Selecting from crystals that contain carbon by density

Among 9 crystals that contain carbon, we want one with a density of 11.9 g/cm³, give or take 0.4 g/cm³. The calculations use r2SCAN in GPAW and treat one candidate per run.

To guide the choice, here is the mean atomic mass of every candidate, known before the search.

```
candidate	structure	mean atomic mass (u)
HfTa4C5	Immm	96.2
ZrSi3Ge3C	R3m	50.7
Si3Ge3PbC	R3m	65.2
HfVCN	R3m	63.9
SiC	P-6m2	20.0
NbWC2	Pmm2	75.2
HfWC2	R-3m	96.6
SnC	zinc blende	65.4
TiNbC2	P4/mmm	41.2
```

To choose the next candidate, the workflow relies on earlier results for crystals that contain carbon: in these, a higher mean atomic mass mostly comes with a higher density.

The search begins with ZrSi3Ge3C, whose density is 4.5 g/cm³. The result is below the target. We move to a crystal with a higher mean atomic mass, HfWC2 at 96.6 u, and obtain 14.2 g/cm³. That is too high, so the next candidate has a lower mean atomic mass: NbWC2, with 75.2 u. It gives 11.4 g/cm³. Since the value is too low, we pick HfTa4C5, whose mean atomic mass is higher at 96.2 u. The calculation gives 14.1 g/cm³. For a target of 11.9 g/cm³, the results so far and the search rule place the required mean atomic mass between 75.2 u and 96.2 u. None of the candidates not yet tried has a mean atomic mass in that window, so the search ends without a match after four runs. The best result was 11.4 g/cm³, found for NbWC2.